# Biaxial strain in the (010) plane that gives Si3Sn (Fmm2) the wanted volume per atom

This run series determines the biaxial strain in the (010) plane at which the volume per atom of Si3Sn (Fmm2) reaches 25.76 Å³, within 0.05 Å³. Each run is a PBE calculation in VASP. The available settings are limited to -1.5, -0.75, 0, +0.75 and +1.5 %.

The search starts at −0.75 %. The result is 25.07 Å³. The current value is too low. It is known that stretching a crystal usually gives it more volume. The search therefore moves to 0 %, which gives 25.30 Å³. The last two results define a straight line. This line meets the target at about +1.50 %. The next run uses the nearest setting, +1.5 %, and gives 25.75 Å³. The result matches the target of 25.76 Å³ within the tolerance. No further runs are needed.